## Identification of a crystal with a specified minimum direct gap among crystals of space group P4/mmm

Among 9 crystals of space group P4/mmm, a crystal is sought whose minimum direct gap is 2.1 eV, to within 0.1 eV. For this purpose the minimum direct gap is calculated candidate by candidate with LDA using GPAW 26.7.0. The crystal structures had been relaxed beforehand with PBEsol. The following table gives the mean atomic mass of the candidates, which is available before any calculation is made.

<table>
<tr><th>candidate</th><th>mean atomic mass (u)</th></tr>
<tr><td>Ba2SrHf3O9</td><td>69</td></tr>
<tr><td>RbNaMg2F6</td><td>27</td></tr>
<tr><td>LuBi2ClO4</td><td>87</td></tr>
<tr><td>SrCaTi2O6</td><td>32</td></tr>
<tr><td>BaZr2PbO6</td><td>62</td></tr>
<tr><td>CsKPb2I6</td><td>135</td></tr>
<tr><td>Ba2TiPbO6</td><td>63</td></tr>
<tr><td>BaTi2SnO6</td><td>45</td></tr>
<tr><td>Ti2SnPb3O9</td><td>65</td></tr>
</table>

For crystals of space group P4/mmm, a higher mean atomic mass has mostly been found to go with a smaller minimum direct gap in earlier results, and the choice of the next candidate is guided accordingly.

1. The first candidate is BaTi2SnO6, for which a minimum direct gap of 1.5 eV is obtained.
2. Since the value falls short of the target, a candidate with a lower mean atomic mass is chosen, namely SrCaTi2O6 (32 u). The calculation yields 1.9 eV.
3. To raise the result, a crystal with a lower mean atomic mass is required, and RbNaMg2F6, with 27 u, is selected. It gives 6.7 eV.

After three runs, the search was ended without a match. On the basis of the results obtained and the rule that guided the search, the wanted crystal would be expected to have a mean atomic mass between 27 u and 32 u, but none of the untried candidates falls in that interval. The closest result was obtained for SrCaTi2O6, with 1.9 eV.